Finding the pressure that gives Zn3HgS4 (Pm) the wanted lattice parameter c

At which pressure does the lattice parameter c of Zn3HgS4 (Pm) reach 6.65 Å, within 0.01 Å? We answer this with PBEsol calculations in GPAW 26.7.0. Only 0, 1.5, 3, 4.5 and 6 GPa are available as settings for the runs.

We begin with 0 GPa, which gives 6.73 Å. The current value is too high. Physics tells us that pressure usually shortens the lattice parameters. On that basis we pick 1.5 GPa next and get 6.69 Å. The linear estimate from the last two runs points to about 3.0 GPa, so we run the nearest setting, 3 GPa, and get 6.65 Å. With this result inside the tolerance, the search is complete.